**Finding a target band gap among crystals that contain oxygen**

Goal: a band gap of 0.6 eV, within 0.1 eV. Candidates: 13 crystals that contain oxygen. Method: revPBE+D3(BJ) in GPAW, one candidate per run. Geometry: relaxed with PBEsol before the calculations shown here.

We already have the mean atomic mass for all candidates. They are listed here.

```
candidate	mean atomic mass (u)
Zn4TeO7 (F-43m)	42
SiGeO4 (P-42_1m)	27
ZnSiO3 (Cm)	28
AlInCu2O4 (P-6m2)	42
NaGaSiGeO6 (C2)	29
AlInO3 (R3c)	38
CsLiBi2O6 (R3)	65
Be4TeO7 (F-43m)	23
LuGa2InO6 (R3)	53
Na4TeO5 (P-1)	30
SiGePb2O8 (P-4m2)	54
KLiBi2O6 (R3)	56
MgZnO2 (P3m1)	30
```

Earlier results for crystals that contain oxygen give a useful rule. A higher mean atomic mass mostly comes with a smaller band gap. So the mean atomic mass guides the choice. The first candidate is LuGa2InO6. Its band gap comes out at 2.6 eV. Too high. We move to a higher mean atomic mass and pick CsLiBi2O6, whose mean atomic mass is 65 u. This gives 0.0 eV. Below the target. Next candidate: KLiBi2O6, with a lower mean atomic mass of 56 u. Result: 0.3 eV. This is too low. So the next crystal should have a lower mean atomic mass. We take SiGePb2O8, with mean atomic mass 54 u. It gives 0.7 eV. This crystal meets the target of 0.6 eV. The search ends after four runs.